We want the strain along [010] under uniaxial stress at which Al4GaInP6 (C222) has a uniaxial stress of 1.1 GPa, with a tolerance of 0.1 GPa. Each run is a SevenNet-l3i5 calculation in SevenNet 0.13.0. Runs can be done at -1.5, -0.75, +0.75 and +1.5 %, and at no other setting.

The first setting tried is +0.75 %, which gives 0.5 GPa.

At this point the result is too low. It is known that more stretching needs more tensile stress. Applying this, the next setting is +1.5 %, and the run gives 1.1 GPa.

This is within the tolerance, so the search ends.